Calculations with PBE in GPAW were used to find, among 9 sheets that contain molybdenum, one whose ionisation energy is 5.085 eV, within 0.060 eV. One candidate was calculated at a time. Before these calculations, the structures were relaxed with PBE+D3(BJ). The band gap of each candidate is known from earlier calculations and is listed below.

```
candidate                     form  band gap (eV)
Ta2Mo2O11             single layer            2.7
MoS2                  single layer            1.8
WMoO4                 single layer            1.2
W2MoS6                single layer            1.8
WMoTe4                    3 layers            0.8
MoSe2      turned 180°, Se over Mo            1.1
WMoS4                 single layer            1.8
WMoSe4                    2 layers            1.1
WMoSe2S2              single layer            1.5
```

For sheets that contain molybdenum, a larger band gap has been found in earlier results to go mostly with a higher ionisation energy. The choice was guided by this. First, WMoSe2S2 was calculated, with a result of 5.427 eV. Too high a result was obtained, and the next candidate, WMoO4, was picked for its smaller band gap of 1.2 eV. Its result is 6.556 eV. The result for WMoO4 moved away from the target, against the rule of thumb, so the band gap is not all that counts. The search was continued. To bring the result down, MoSe2 was taken next, as its band gap of 1.1 eV is smaller. It gave 5.081 eV. The target of 5.085 eV is met within the tolerance, so this crystal is the one that was sought.